Search over biaxial strain in its plane for MoTeSe (single layer): the minimum direct gap should come to 1.043 eV within 0.010 eV. Calculations: PBE, CP2K 2026.2. Calculations can be done at 0, +1, +2 and +3 % only.

At 0 % the calculation gives 1.197 eV.

The first run used a setting at one end of the available range, and its value came out too high. Only settings on one side remain, so the next run uses +2 %. It gives 1.042 eV. That lies close enough to the target of 1.043 eV, and the search stops here after two runs.